We want a crystal with a band gap of 2.606 eV, to within 0.200 eV, from a list of 13 crystals of space group P2_1/m. The calculations, with r2SCAN in the unnamed code, go one candidate at a time. The starting point is the formation energy of each candidate, which earlier calculations have already supplied:

```
candidate,formation energy (eV/atom)
AuSn,-0.100
SrSO3,-2.367
NiPt3Si4,-0.631
AgMo,0.435
ZnPbO2,-1.288
SiSn2C,0.469
YAl2N3,-1.397
YSc2N3,-2.071
Ti2NiRuSi2,-0.852
CoPtSiGe,-0.461
Si2CN4,-0.521
Si2GeN4,-0.901
TaNbO5,-2.976
```

For crystals of space group P2_1/m, earlier results suggest a useful rule: where the formation energy is higher, the band gap is mostly smaller. This helps decide which candidate to try. The calculation for AuSn, the first candidate, gives 0.000 eV. The last result lies below the target, which calls for a lower formation energy. The candidate YAl2N3, at −1.397 eV/atom, yields 1.979 eV. A straight line through the last two results puts the target at a formation energy of about −1.808 eV/atom. Of the candidates left, YSc2N3 comes nearest (−2.071 eV/atom), and it gives 0.411 eV. With YSc2N3, the value went the wrong way despite the rule of thumb. Clearly the formation energy is not the only factor, and the search continues. Since the value falls short, the search moves to TaNbO5, whose formation energy of −2.976 eV/atom is lower. It gives 2.677 eV. The target of 2.606 eV has now been reached closely enough, and this crystal ends the search after four runs.